### Searching among crystals of space group P-4m2 for a target bulk modulus

Which of 9 crystals of space group P-4m2 has a bulk modulus of 85.84 GPa, within 3.00 GPa? To find out, the bulk modulus was calculated for one candidate after another with PET-OMat-S+D3(BJ) in UPET 0.3.1.

The volume per atom of each candidate is already known from earlier calculations and is listed in the table below.

| candidate | volume per atom (Å³) |
|---|---|
| AlGaIn2P4 | 22.734 |
| Al4AsP3 | 20.852 |
| ZrTiCo2Bi2 | 18.555 |
| YScN2 | 16.068 |
| ZrTiCo2P2 | 13.974 |
| ScInN2 | 15.027 |
| AlGaIn2As4 | 25.573 |
| ZrTiCo2Sb2 | 17.356 |
| ZrTiCo2As2 | 15.110 |

Earlier results for crystals of space group P-4m2 show that those with a larger volume per atom mostly have a lower bulk modulus, and this was used to guide the choice of candidates.

The calculation for AlGaIn2As4, the first candidate, gives 61.50 GPa. As this is too low, a crystal with a smaller volume per atom was needed, and AlGaIn2P4, at 22.734 Å³, gives 74.34 GPa. A linear estimate based on the last two results suggests a volume per atom of about 20.191 Å³. Of the remaining crystals, Al4AsP3 (20.852 Å³) lies nearest to this, and its result is 83.94 GPa. As this falls within the tolerance, this crystal is the one sought, and no further crystals were examined.